Locating a wanted maximum zone-centre phonon frequency without LO shift among crystals of two elements

This entry identifies which of 10 crystals of two elements has a maximum zone-centre phonon frequency without LO shift of 164.68 cm⁻¹, within 20.00 cm⁻¹. It calculates the maximum zone-centre phonon frequency without LO shift for one candidate at a time with rev-vdW-DF2 in Quantum ESPRESSO. Earlier calculations give the volume per atom of each candidate, as the following table lists.

```
candidate    structure  volume per atom (Å³)
PbO             Pmn2_1                 19.23
HgF             I4/mmm                 18.88
WTe2          P6_3/mmc                 25.64
NbC          rock salt                 11.19
InBr              Cmcm                 32.37
P2O3             Fd-3m                 16.84
GaN        zinc blende                 11.60
SnC              P-6m2                 18.94
TaC          rock salt                 11.10
LiBr            I4/mmm                 24.38
```

Earlier results for crystals of two elements show that those with a larger volume per atom mostly have a lower maximum zone-centre phonon frequency without LO shift. This guides the choice of candidates.

The search starts with SnC, whose maximum zone-centre phonon frequency without LO shift comes out at 709.22 cm⁻¹.

That is too high, so the next candidate has a larger volume per atom: InBr, with a volume per atom of 32.37 Å³. It gives 93.26 cm⁻¹.

The value is too low, so WTe2, with a smaller volume per atom of 25.64 Å³, comes next and gives 237.75 cm⁻¹.

The search ends without a match. The results so far and the rule that guides the search place the wanted crystal at a volume per atom between 25.64 Å³ and 32.37 Å³, but no untried candidate falls in that range. The closest result belongs to InBr, at 93.26 cm⁻¹.